**Crystals that contain mercury: which one has the wanted minimum direct gap**

We look for a minimum direct gap of 1.845 eV, within 0.040 eV, among 10 crystals that contain mercury. One crystal is calculated at a time. The method is HSE06, and the program is VASP. The crystal structures were relaxed with PBE before these calculations. Each candidate has a known mean atomic mass. These values are listed here.

| candidate | structure | mean atomic mass (u) |
|---|---|---|
| ZnCdHgTe3 | P3m1 | 126.86 |
| Cu2HgSiTe4 | I-4 | 108.27 |
| Cu2HgSiS4 | I-4 | 60.50 |
| CaHgGeSe3 | P-6 | 91.70 |
| MgHgS2 | R3m | 72.25 |
| ZnHgSiTe4 | I-4 | 114.92 |
| Li6HgO4 | P4_2/nmc | 27.84 |
| MgHgTeSe | Pmm2 | 107.87 |
| Cu2HgSiSe4 | I-4 | 83.96 |
| Zn4HgTeSe4 | Imm2 | 90.56 |

The choice of candidate relies on earlier results for crystals that contain mercury. In those results, the minimum direct gap is mostly smaller where the mean atomic mass is higher.

1. The search starts with Zn4HgTeSe4. The result is 1.308 eV.
2. This lies below the target. Next is Cu2HgSiS4, whose mean atomic mass is lower, at 60.50 u. Its result is 1.848 eV.

This matches the target of 1.845 eV within the tolerance. The search ends with this crystal.